The task is to find the biaxial strain in the (10-10) plane at which the density of Al2AsP (P3m1) reaches 3.05 g/cm³, within 0.01 g/cm³. We answer it with PBE calculations in VASP. Here the available settings are -1.5, 0, +1.5 and +3 %, and results exist for no others.

At 0 %, the first run gives a value of 3.00 g/cm³.

The result up to now is too low. It is known that stretching a crystal usually lowers its density, so the setting should be changed in that sense, and we therefore try -1.5 %, obtaining 3.06 g/cm³.

That is close enough to the target, and the search is complete after two runs.

An interpolation between the runs puts exactly 3.05 g/cm³ at roughly -1.25 %.